Among 9 crystals of space group P-62m that contain arsenic, a crystal is sought whose density equals 8.897 g/cm³ to within 0.200 g/cm³. Candidates are calculated one after the other with MACE-MPA-0 in MACE 0.3.16.

The known mean atomic masses of the candidates are listed in the table below.

```
candidate   mean atomic mass (u)
Al6Sb5As                   70.47
Nb6As5P                    80.25
MnCoAs                     62.93
Li18SbAs5                  25.89
FeReAs                    105.66
Co2NiIrAs2                 86.44
ZrRuAs                     89.07
CoRhAs                     78.92
FePdAs                     79.06
```

In earlier results for crystals of space group P-62m that contain arsenic, the mean atomic mass and the density mostly rise together: a higher mean atomic mass goes with a higher density. This is used to select candidates.

Starting with Nb6As5P, the calculation gives a density of 7.764 g/cm³. The result lies below the target. Moving to a higher mean atomic mass, the next candidate is ZrRuAs, at 89.07 u, and it gives 8.897 g/cm³. The search is complete, since this crystal meets the target, 8.897 g/cm³.